Target: a strain normal to the plane of -0.83 % for VF2 (rutile), within 0.08 %. Setting varied: biaxial strain in the (001) plane. Method: PBE in VASP. The data set covers -1, -0.5, +0.5 and +1 % and no other settings.

Run 1 is at -0.5 %. The result is 0.42 %.

The value so far is too high. Since a crystal that is stretched in a plane usually gets thinner across it, the next run uses +0.5 %. It gives -0.42 %.

The last two runs give a linear estimate of about +0.99 %. The next run is at +1 %, the nearest available setting. It gives -0.84 %.

That is within the tolerance. In total the search took three runs.